For NbVWS8 (Cm), we looked for the pressure at which the lattice parameter b was 4.417 Å, give or take 0.003 Å. We ran rev-vdW-DF2 in VASP at one setting after another. We restricted ourselves to 0, 1, 2 and 3 GPa, because no calculations could be carried out at any other setting.

We began with a run at 0 GPa, which gave 4.477 Å. At this point the value was too high. We knew that pressure usually shortens the lattice parameters, so we chose 2 GPa as the next setting, on the side that this pointed to. It gave 4.433 Å. From the last two points, a straight line gave about 2.7 GPa for the target. The nearest available setting was 3 GPa. It gave 4.416 Å. The value lay within the tolerance, and the search was complete after three runs.